This section searches 12 crystals of three elements for a volume per atom of 11.8 Å³ ± 0.6 Å³. Calculations use PET-OMat-S in UPET, one candidate at a time.

The candidates and their known mean atomic mass:

```
candidate	mean atomic mass (u)
Ga2Cd3Pt3 (Pmm2)	133
Zr3PtS8 (R-3m)	60
Ni3IrSi2 (P-3m1)	71
BaMnPb2 (I4/mmm)	152
CdCo2O3 (I-4m2)	46
ScNbC2 (R-3m)	40
Ta2ZnSn (Pmmm)	136
Ca2Sn5Pb (Pmmm)	110
In2AsP (P2_13)	84
CaLiAs (P-62m)	41
Pd3PtSi4 (Pm)	78
Mn2SiO4 (spinel)	29
```

In earlier results for crystals of three elements, mean atomic mass and volume per atom mostly rise together: a higher mean atomic mass means a larger volume per atom. This informs which candidate is tried.

The search starts with Mn2SiO4, which gives 10.9 Å³.

The result falls short of the target. The next choice, ScNbC2, has a higher mean atomic mass of 40 u and gives 11.9 Å³.

This is the crystal being searched for, and the search ends.